For Hf5Ga3 (P6_3/mcm), which biaxial strain in the (0001) plane gives a density of states near the Fermi level of 0.65 states/eV per atom? A result within 0.01 states/eV per atom counts. We find out with r2SCAN in VASP. The calculations can be done at -2.4, -1.2, 0, +1.2 and +2.4 %. No other settings are available.

The first run, at -2.4 %, gives 0.58 states/eV per atom.

The first run sat at one end of the settings, and the value was too low. There is nowhere to go but the other way. So the next run uses -1.2 %, which gives 0.60 states/eV per atom.

The value moved toward the target, but not all the way. The next setting is +1.2 %, further on. There we get 0.65 states/eV per atom.

That falls within the tolerance. We are done after three runs.